### Setting the mean nearest-neighbour distance of Sn (diamond) by varying the shear strain between [110] and [001]

The aim is the shear strain between [110] and [001] at which Sn (diamond) has a mean nearest-neighbour distance of 2.834 Å, to within 0.001 Å. Calculations use r2SCAN in the unnamed code. Only the settings 0, +2.25, +4.5 and +6.75 % are available for calculation, and no values in between can be run.

A first run at 0 % yields 2.843 Å. The first run used the setting at one end of the range, and its result was too high. Only settings on one side remain, so the next run used +4.5 %, which gave 2.824 Å. A straight line through the last two runs reaches the target at about +2.1 %. The nearest available setting, +2.25 %, gives 2.833 Å. Since the result is within the tolerance, the search ends.